We look for the number of layers at which CdBr2 (R-3m) has a band gap of 3.15 eV. A difference of 0.02 eV is allowed. The runs use rev-vdW-DF2 in VASP 6.6.1. We can only run the calculation at 1, 2, 3 and 5 layers. No other settings are available.

At 3 layers, the first run gives 2.80 eV. We are below the target. To find the direction, we also run at 2 layers. This gives 2.90 eV. The last step went the right way, but not far enough. So we go on to 1 layer. It gives 3.15 eV. It is within the tolerance. So three runs were enough to reach the target.